**The pressure at which Ge2SeS (Pmn2_1) reaches a target minimum direct gap**

The question here is which pressure sets the minimum direct gap of Ge2SeS (Pmn2_1) to 0.946 eV, within 0.010 eV, and we answer it with PBEsol calculations in GPAW. The calculations start from crystal structures relaxed with rVV10. The available settings are 0, 1.5, 3 and 4.5 GPa, and no others.

At 1.5 GPa, the first run yields 0.999 eV.

The value is too high. With only one run we cannot tell the direction, so we try 3 GPa as well and obtain 0.949 eV.

The result meets the target within the tolerance, and the search stops after two runs.